### Search over share of Se replaced by S for a target lattice parameter b of Bi4TeSe5 (C2/m)

For Bi4TeSe5 (C2/m), the share of Se replaced by S was sought at which the lattice parameter b equalled 4.0990 Å to within 0.0030 Å. The lattice parameter b was calculated with PET-OMat-S+D3(BJ) using UPET. No settings other than 0, 40, 60, 80 and 100 % could be used for the runs.

A first calculation was carried out at 80 % and gave 4.1092 Å.

The result exceeded the target. With only one run, the direction of change was not yet known, so a further run was made at 40 %, which gave 4.1441 Å.

The last two results, joined by a straight line, pointed to roughly 92 %. Since 100 % was the nearest available setting, the run was made there, giving 4.1006 Å.

As this was within the tolerance, the search stopped at that point.